Question: which of 11 point defects in crystals that contain magnesium reaches a maximum gap near the Fermi level of 2.969 eV, to within 0.090 eV? Candidates are run one after another with PBEsol in VASP 6.6.1. Here is the change in volume per atom for each candidate, taken from earlier calculations.

```
candidate,crystal structure,defect,change in volume (%)
Mg2HgSeS2,P3m1,"Br-doped, cell of 24 atoms",2.0
MgHgS2,P3m1,25% Ga,-1.2
MgCdTe2,R3m,"In-doped, −2% biaxial strain in the (0001) plane, cell of 28 atoms",1.3
MgSe,wurtzite,"Cl-doped, cell of 36 atoms",0.9
MgGa2GeN4,Pmm2,"Bi-doped, +2% biaxial strain in the (001) plane, cell of 32 atoms",2.8
MgGaInO4,R3m,6.25% N,0.7
LiMgVO4,Cmcm,"Pt-doped, cell of 28 atoms",3.3
MgTiIn2N4,P-6m2,"Ge-doped, cell of 32 atoms",-2.3
MgAg2SnS4,I-4,"Bi-doped, cell of 32 atoms",1.3
MgZnAl4O8,F-43m,"Ge-doped, cell of 28 atoms",2.8
MgF2,P4_2/mnm,"Sb-doped, −2.4% biaxial strain in the (001) plane, cell of 24 atoms",5.6
```

Since earlier results for point defects in crystals that contain magnesium show a larger change in volume per atom mostly going with a larger maximum gap near the Fermi level, the search follows that pattern when choosing candidates.

We start with MgGaInO4 with 6.25% N, which gives 1.297 eV. Too low. We move to a larger change in volume per atom and try Sb-doped MgF2 (5.6 %), which gives 3.032 eV. That matches the target of 2.969 eV, so the search ends here.